### Screening crystals that contain indium by formation energy

The target was a formation energy of -1.193 eV/atom, within 0.040 eV/atom, among 15 crystals that contain indium. Calculations used SevenNet-0+D3(BJ) in SevenNet, one candidate at a time.

The table below gives the known mean atomic mass of every candidate.

```
candidate,structure,mean atomic mass (u)
Sc2AlInN4,Pmma,36.0
In2AsP,R3m,83.9
ScInN2,I4_1/amd,46.9
In3As2P,I-4m2,87.5
In2HgTe4,I-4,134.4
ScAl2InO6,R3,31.0
InTe,P6_3/mmc,121.2
In4BiSb3,P-4m2,129.2
Sc3AlIn2N6,C2/m,39.6
In4TeSeS2,P3m1,91.2
In4Te3S3,P1,93.8
AlIn6As6P,Cm,85.5
AlGa3In2As6,P3m1,76.3
Al2GaIn4P7,R3m,57.1
In4Te2SeS,P3m1,103.2
```

The choice of candidates followed a trend seen in earlier results for crystals that contain indium: where the mean atomic mass was higher, the formation energy was mostly higher as well. The first calculation, for InTe, returned -0.275 eV/atom. Above target, so the search moved to a lower mean atomic mass: AlGa3In2As6 (76.3 u) gave -0.264 eV/atom. Against expectation, AlGa3In2As6 moved the result away from the target, showing that the mean atomic mass did not account for everything. The search continued. Since the value exceeded the target, ScAl2InO6 was chosen for its lower mean atomic mass of 31.0 u. Its result was -2.854 eV/atom. Linear estimate of the mean atomic mass at the target: about 60.1 u. Nearest remaining candidate: Al2GaIn4P7 (57.1 u). Result: -0.295 eV/atom. From the last two points, a straight line gave about 47.9 u for the mean atomic mass at the target. ScInN2, with 46.9 u, was nearest among those left and gave -1.005 eV/atom. A straight line through the last two results put the target at a mean atomic mass of about 44.2 u. Of the remaining candidates, Sc3AlIn2N6 came nearest (39.6 u) and gave -1.197 eV/atom. This was the crystal sought, and the search for -1.193 eV/atom ended after six runs.